Calculations with PBE+SOC, run in SIESTA, are used to locate the biaxial strain in its plane at which the band gap of Tl2O (single layer) comes to 0.770 eV, with a tolerance of 0.010 eV. Calculations are available at -3, -1.5, 0, +1.5 and +3 % and at no other settings.

At 0 %, the starting point, the result is 0.946 eV.

This is too high. Since a single run does not show in which direction to move, a second run is made at +3 %. It gives 1.071 eV.

According to a straight line through the two most recent results, the target lies at about -4.2 %. Since the nearest setting available is -3 %, the next run is made there and gives 0.771 eV.

This lies within the tolerance of the target, and the search ends after three runs.